# Searching crystals that contain antimony for a target Debye temperature

The task is to pick out, from 14 crystals that contain antimony, one with a Debye temperature of 142.3 K within 6.0 K. The candidates are calculated singly with SevenNet-l3i5 in SevenNet 0.13.0. Here is the mean atomic mass of each candidate, which we already know:

| candidate | structure | mean atomic mass (u) |
|---|---|---|
| AlGa2InSb3As | Cm | 90.18 |
| Ru3Sb | Cu3Au type | 106.24 |
| AlGa2In2Sb5 | P1 | 100.49 |
| AlSb3As4 | Pmm2 | 86.49 |
| CdSiSb2 | I-42d | 96.00 |
| Cd2BiSbO6 | R3 | 65.16 |
| TaNb3Sb2As2 | Pmm2 | 106.63 |
| CuPtSb | half-Heusler | 126.80 |
| AlGa2Sb2As | P3m1 | 80.81 |
| GaAlSb2 | Pmn2_1 | 85.06 |
| PbSb2O6 | R3 | 60.75 |
| GaAlSb2 | Pmc2_1 | 85.06 |
| AlTlSb2 | P-4m2 | 118.72 |
| Ga2In3Sb3As2 | Cm | 99.90 |

For crystals that contain antimony, past results suggest that a lower Debye temperature usually comes with a higher mean atomic mass. We pick candidates with that in mind.

The first candidate is AlGa2In2Sb5, and it gives 182.7 K. That is too high, so we moved to a crystal with a higher mean atomic mass: AlTlSb2, at 118.72 u. It gives 140.1 K. This crystal meets the target of 142.3 K, which completes the search.